## A target band gap in crystals that contain gallium

Here's the question. We have 11 crystals that contain gallium. Which one has a band gap of 0.51 eV, within 0.05 eV? We calculate the band gap with PBEsol in FLEUR, one candidate at a time.

First, the mean atomic mass. We already have it for all of them:

| candidate | structure | mean atomic mass (u) |
|---|---|---|
| AlGaAg2O4 | P2/m | 47 |
| GaInN2 | Pmc2_1 | 53 |
| GaInSbAs | P3m1 | 95 |
| AlGa4InN6 | P3m1 | 42 |
| GaAl3As4 | Pmm2 | 56 |
| Hf2Ga | I4/mcm | 142 |
| GaInSb2 | R3m | 107 |
| Ga3InN4 | P3m1 | 48 |
| MnGaNi2 | Heusler | 61 |
| Ga3AsP2 | P3m1 | 58 |
| MgTiGaIr | F-43m | 84 |

Earlier results on crystals that contain gallium tell us something. Mean atomic masses and band gaps mostly move in opposite directions there. A higher mean atomic mass points to a smaller band gap. That guides the search.

Let's begin with GaInSbAs. We get 0.00 eV.

Too low. So next we want a lower mean atomic mass. That's MnGaNi2, at 61 u. It gives 0.00 eV.

Below target. Next is AlGa4InN6, whose mean atomic mass is lower, at 42 u. We get 1.04 eV.

Draw a straight line through the last two results. Target at a mean atomic mass of about 52 u. So we take GaInN2, whose mean atomic mass is 53 u. That gives 0.49 eV.

That is within the tolerance of the target. So we have found it, after four runs.